A search among crystals of space group Imm2 that contain phosphorus for a specified formation energy

This brief records a search among 16 crystals of space group Imm2 that contain phosphorus for a formation energy of -0.34 eV/atom (tolerance 0.04 eV/atom). Each candidate is calculated in turn with MACE at the MACE-MPA-0+D3(BJ) level.

Previous calculations give the following mean nearest-neighbour distances for the candidates.

| candidate | mean nearest-neighbour distance (Å) |
|---|---|
| Al3As2P | 2.39 |
| Al2B3PN4 | 1.73 |
| In5SbAs2P2 | 2.61 |
| GaIn2AsP2 | 2.45 |
| P3N5 | 1.67 |
| Al3PN2 | 1.98 |
| In5AsP4 | 2.57 |
| Ga3AsP2 | 2.37 |
| Al2GaP3 | 2.36 |
| Al2GaAsP2 | 2.37 |
| TaNbP2 | 2.49 |
| AlGa2As2P | 2.41 |
| Al2BP3 | 2.11 |
| In3SbAsP | 2.65 |
| Al3In2As4P | 2.47 |
| GaIn2P3 | 2.44 |

Earlier results for crystals of space group Imm2 that contain phosphorus show that those with a larger mean nearest-neighbour distance mostly also have a higher formation energy. This relation guides the choice of the next candidate. Calculation begins with Al2GaAsP2, which gives -0.48 eV/atom. Since the value falls short of the target, the next candidate has a larger mean nearest-neighbour distance. This is Al3In2As4P (2.47 Å), which yields -0.33 eV/atom. With this result inside the tolerance, the crystal is identified and the search stops.